I search for the biaxial strain in the (010) plane that brings the maximum zone-centre phonon frequency without LO shift of NaLi2Bi3S6 (C2/m) to 247.70 cm⁻¹ ± 0.50 cm⁻¹, calculating with PBE in the unnamed plane-wave code. Runs are available at -1.5, 0, +1.5 and +3 % and at no other settings.

Run one, at -1.5 %: 256.82 cm⁻¹. My first run used the setting at one end of the range, and its result came out too high. That leaves only settings on one side, so I ran +1.5 % next, which gives 249.52 cm⁻¹. The value moved the right way but stopped short, so I try +3 %, further along. It gives 247.48 cm⁻¹. This meets the target within the tolerance, which ends the search after three runs. Exactly 247.70 cm⁻¹ would lie at roughly +2.84 %, interpolating between runs.